### Maximum zone-centre phonon frequency without LO shift of crystals of four elements: search for a target value

The search looks among 12 crystals of four elements for one with a maximum zone-centre phonon frequency without LO shift of 766.9 cm⁻¹, within 30.0 cm⁻¹. Candidates are calculated one by one with PBE in VASP.

The mean atomic mass is already known for each candidate:

```
candidate	mean atomic mass (u)
YPbPS (P4/mmm)	90
AlGa2P2N (P3m1)	40
Ag5PS4Cl2 (Amm2)	64
ScNbSi2O8 (I-4m2)	27
FeCoNiPt (Pmmm)	92
Ba2Li2AsP (Pmm2)	66
KScNb2O6 (P4/mmm)	37
Ga2In3Sb2As3 (R3m)	95
Ba2H3Se6N (P-62m)	64
Sr2HfPbO6 (Fm-3m)	66
Zr2SiGeO8 (Cmm2)	34
Na2TaSbO6 (R-3)	44
```

Earlier results for crystals of four elements show that those with a higher mean atomic mass mostly have a lower maximum zone-centre phonon frequency without LO shift. This trend guided the choice of candidates.

1. A first calculation for Zr2SiGeO8 yields 800.3 cm⁻¹.
2. Since the value is above the target, AlGa2P2N is chosen for its higher mean atomic mass of 40 u. Its result is 545.9 cm⁻¹.
3. A straight line through the last two results puts the target at a mean atomic mass of about 35 u. KScNb2O6 comes nearest among those left, at 37 u, and gives 757.1 cm⁻¹.

This crystal satisfies the target, and no further candidates are needed.